The pressure required for MgO (rock salt) to have an isotopically pure lattice thermal conductivity at 300 K of 77.74 W/(m K), within a tolerance of 1.00 W/(m K), is found through a series of PET-MAD-S 1.6 calculations in UPET. Runs can be carried out at 0, 1.5, 3 and 4.5 GPa, and at no other setting.

The first run, at 0 GPa, gives 61.84 W/(m K). The value from the first run, made at the end of the available range, is too low. The search accordingly moves to the settings that remain on one side, beginning with 3 GPa, which gives 75.20 W/(m K). The last step moved in the right direction but not far enough, so the next run is made at 4.5 GPa. It gives 82.33 W/(m K). Between the neighbouring settings 3 GPa and 4.5 GPa the result passes the target of 77.74 W/(m K), yet neither value is within the tolerance. The best available approximation is 3 GPa, which gives 75.20 W/(m K). Linear interpolation places the target at roughly 3.5 GPa.